Goal: find the share of W replaced by Mo that gives HfWN2 (P-6) a density of 12.76 g/cm³, to within 0.20 g/cm³. Each run is a PBE calculation in VASP. Calculations exist for 0, 33.3, 66.7 and 100 % and for no other settings.

At 0 %, the first run gives 13.89 g/cm³. The first run used an end setting and gave a value that was too high. Only settings on one side remain. The next is 66.7 %, which gives 11.83 g/cm³. The linear estimate is about 37 %. We use 33.3 %, the nearest setting, and obtain 12.85 g/cm³. This lies within the tolerance of the target. The search took three runs.